# Search among crystals that contain indium for a given band gap

Among 12 crystals that contain indium, we search for one with a band gap of 6.9 eV, within 0.2 eV. Candidates are calculated one at a time with PBE0 in VASP. Structural relaxation preceded these calculations and was done with PBE. For all candidates, the mean atomic mass is known beforehand:

```
candidate	mean atomic mass (u)
TaVIn2O8 (Amm2)	49.13
Na2AlInSi4O12 (C2)	24.61
InAs (wurtzite)	94.87
YAl2InN4 (P3m1)	39.21
Sc2InN3 (I4/mmm)	41.13
In2CdO4 (spinel)	58.01
Al2In2Sb2AsP (Pm)	79.13
CsInTeSe (Pmm2)	113.58
AlInSbP (Cm)	73.63
In5AsP4 (Imm2)	77.29
AlIn3Sb2P2 (Cm)	84.61
Al2GaIn2Sb5 (R3m)	96.21
```

Earlier results for crystals that contain indium show that those with a higher mean atomic mass mostly have a smaller band gap, which guides the choice. We start with AlIn3Sb2P2, which gives 1.5 eV. Since the value falls short of the target, YAl2InN4 follows, with a lower mean atomic mass (39.21 u) and a result of 3.3 eV. The result is too low. Next is Na2AlInSi4O12, whose mean atomic mass is lower (24.61 u), giving 6.8 eV. This lies within tolerance, so this crystal is the one sought.